# The minimum direct gap of crystals that contain lanthanum and a search for a target value

Using PBE in SIESTA, I calculate the minimum direct gap of one candidate at a time until one of 17 crystals that contain lanthanum reaches 3.29 eV, within 0.07 eV.

Earlier calculations give the volume per atom of each candidate, listed in the table below.

| candidate | structure | volume per atom (Å³) |
|---|---|---|
| SrLaInO4 | I4mm | 15.915 |
| Ba2LaTaO6 | Fm-3m | 16.803 |
| La2Se3 | P-3m1 | 30.535 |
| LaTaPb2O6 | Amm2 | 18.451 |
| LaYGa2O6 | I-42m | 11.810 |
| LaScAl2O6 | R3 | 10.745 |
| LaNbO4 | I4_1/a | 14.488 |
| LaLuTa2O8 | P2 | 13.235 |
| LaYAl2O6 | I-42m | 10.819 |
| SrLaScO4 | I4mm | 14.905 |
| LaCl3 | Fm-3m | 22.977 |
| KLaTi2O6 | Pmm2 | 12.284 |
| LaCuO2 | R-3m | 18.585 |
| Ba2LaNbO6 | C2/m | 16.515 |
| LaYSc2O6 | P4/mmm | 13.231 |
| NaLaZr2O6 | I-42m | 13.865 |
| LaZn2SbO6 | R-3 | 14.140 |

I choose the next candidate using a trend from earlier results: in crystals that contain lanthanum, a larger volume per atom mostly comes with a smaller minimum direct gap.

I start with LaLuTa2O8, whose minimum direct gap comes out as 4.13 eV. Too high, so the next candidate should have a larger volume per atom. I pick LaCuO2, with 18.585 Å³, which gives 2.62 eV. If I draw a straight line through the last two results, the target falls at a volume per atom of about 16.211 Å³. The closest remaining candidate is SrLaInO4, at 15.915 Å³, and it yields 3.33 eV. This is the crystal I was looking for, so the search ends here.